Which biaxial strain in the (0001) plane gives BiFeO3 (R3c) the right minimum optical phonon frequency

The question here is at which biaxial strain in the (0001) plane the minimum optical phonon frequency of BiFeO3 (R3c) reaches 87.83 cm⁻¹, within 0.40 cm⁻¹. We'll answer it with MACE-MPA-0 calculations in MACE. We can only run it at -3, -2, -1 and 0 %, so those are the settings to pick from.

At 0 %, the result is 82.23 cm⁻¹. Too low on the first try, and that was at the end of the range, so there is nothing further in that direction. We go to -1 %, which comes out at 85.25 cm⁻¹. From a straight line through the last two runs, the target should be around -1.9 %. We run at -2 %, the nearest available setting, and get 88.02 cm⁻¹. That does it: at -2 % we get 88.02 cm⁻¹, which meets the target of 87.83 cm⁻¹ after three runs.

Here is the whole sequence of runs, first to last.

```
strain (%),min. optical phonon at Γ (cm⁻¹)
0,82.23
-1,85.25
-2,88.02
```